## Adjusting the share of La replaced by Y to reach a wanted electronic permittivity in La2O3 (P-3m1)

Problem: at which share of La replaced by Y does the electronic permittivity of La2O3 (P-3m1) reach 4.260, within 0.010? We answer this with calculations using r2SCAN in the unnamed plane-wave code. The calculations are limited to the settings 0, 25, 50, 75 and 100 %.

Step 1: run at 25 %. The value is 4.384. That is too high. A single point does not show the trend. A run at 0 % gives 4.450.

The linear estimate is 72 %. Of the available settings, 75 % is nearest. It yields 4.216. A linear estimate from the last two runs gives about 61 %. The nearest setting we can use is 50 %. There the value is 4.288. Look at the neighbouring settings 50 % and 75 %. Their results bracket 4.260. Both miss the tolerance. The best available choice is 50 %, at 4.288. Interpolating linearly gives an estimate of about 60 %.